We screened 11 crystals of three elements for a band gap of 1.68 eV, within 0.20 eV, by calculating one candidate at a time with PBE+D4 in the unnamed code.

Each candidate is listed below together with its known mean atomic mass.

| candidate | structure | mean atomic mass (u) |
|---|---|---|
| RbCaF3 | cubic perovskite | 36.5 |
| SrSnO3 | I4/mcm | 50.9 |
| TlCdF3 | cubic perovskite | 74.8 |
| RbZnF3 | cubic perovskite | 41.6 |
| CuInS2 | chalcopyrite | 60.6 |
| K4HgGe2 | R-3m | 71.7 |
| LaAlO3 | cubic perovskite | 42.8 |
| CsPbI3 | cubic perovskite | 144.2 |
| ZnSnP2 | I-42d | 61.5 |
| CdAl2O4 | spinel | 32.9 |
| ZrSiO4 | I4_1/amd | 30.6 |

Previous results on crystals of three elements showed the mean atomic mass and the band gap mostly moving in opposite directions, those with a higher mean atomic mass having a smaller band gap. This guided the search. First, 0.00 eV was obtained for K4HgGe2. The value lay below the target, and the search moved to a lower mean atomic mass. The candidate LaAlO3, with a mean atomic mass of 42.8 u, gave 3.54 eV. Drawing a straight line through the last two results gave an estimated mean atomic mass of about 58.0 u. The closest remaining candidate was CuInS2, with 60.6 u, which gave 0.04 eV. A straight line through the last two results placed the target at a mean atomic mass of about 52.3 u. Of the remaining candidates, SrSnO3 came closest, with 50.9 u, and gave 1.77 eV. This value fell within the tolerance, so the crystal was accepted and the search was concluded.